Locating the share of Mg replaced by Pb that yields the required lattice parameter a in CaMgGe (half-Heusler)

The lattice parameter a of CaMgGe (half-Heusler) is calculated at several values of share of Mg replaced by Pb with PBE in VASP, until it reaches 6.8985 Å to within 0.0200 Å. The settings open to calculation are limited to 0, 25, 50, 75 and 100 %.

The first run, at 0 %, gives 6.7926 Å.
A value below the target from the first run, taken at an end of the range, leaves only one direction open. Next in that direction is 50 %, with a result of 6.9898 Å.
On a linear estimate from the two latest runs, the target lies near 27 %. The nearest setting is 25 %, giving 6.8891 Å.
The result is within the tolerance, and no further runs are needed.

All runs described above are listed below in the order in which they were carried out.

```
share replaced (%),a (Å)
0,6.7926
50,6.9898
25,6.8891
```